We look for a crystal among 10 crystals of space group I4/mmm whose mean nearest-neighbour distance is 2.069 Å, to within 0.020 Å. Each candidate is calculated separately with PET-OMat-S, using UPET 0.3.1.

Before the search, the mean atomic mass of each candidate is available. The values are these:

| candidate | mean atomic mass (u) |
|---|---|
| Sc2MnS4Cl2 | 38.22 |
| CaCo2As2 | 61.56 |
| AlInCoNi | 64.86 |
| Al2NiPt5 | 136.01 |
| GdCr2Ge2 | 81.30 |
| Al4Co2AgRu | 54.34 |
| ZrV2C3 | 38.19 |
| Al2GaN3 | 27.62 |
| Hf3C2N | 95.58 |
| ZrPd7As2 | 98.60 |

Earlier results for crystals of space group I4/mmm show that those with a higher mean atomic mass mostly have a larger mean nearest-neighbour distance. This guides the choice of the next candidate.

We begin with GdCr2Ge2. Result: 2.582 Å. The value exceeds the target. A candidate with a lower mean atomic mass is Al2GaN3 (27.62 u), and its result is 2.038 Å. Linear estimate from the last two points: a mean atomic mass of about 30.68 u. The closest remaining candidate is ZrV2C3, at 38.19 u, and it yields 2.060 Å. ZrV2C3 meets the target of 2.069 Å with 2.060 Å. The search took three runs.